# Screening crystals that contain thallium for a given elastic constant C11

The question is which of 8 crystals that contain thallium has an elastic constant C11 of 42 GPa, within 5 GPa. The elastic constant C11 was calculated for one candidate at a time, with PET-OMat-S in UPET. The volume per atom of each candidate is known from earlier calculations and is listed below.

| candidate | volume per atom (Å³) |
|---|---|
| Al2TlP3 (I-4m2) | 23.02 |
| ScTlAg2S4 (I-4) | 25.41 |
| GdTl3 (Cu3Au type) | 27.93 |
| MnTlNi2 (Heusler) | 14.32 |
| MnCrTl2Cl6 (P4/mmm) | 25.39 |
| ScTl3C3 (P6_3/mmc) | 17.43 |
| Hf4Tl3 (P6/mmm) | 22.79 |
| RbTl6Au4 (P-6m2) | 27.94 |

Earlier results for crystals that contain thallium show that those with a larger volume per atom mostly have a lower elastic constant C11, and this is used to guide the choice of candidates. Starting with GdTl3, the result is 64 GPa. Since the result is above the target, I chose a crystal with a larger volume per atom, namely RbTl6Au4 (27.94 Å³), which gave 44 GPa. This crystal is accordingly the one that was being looked for, and no further candidates need to be examined.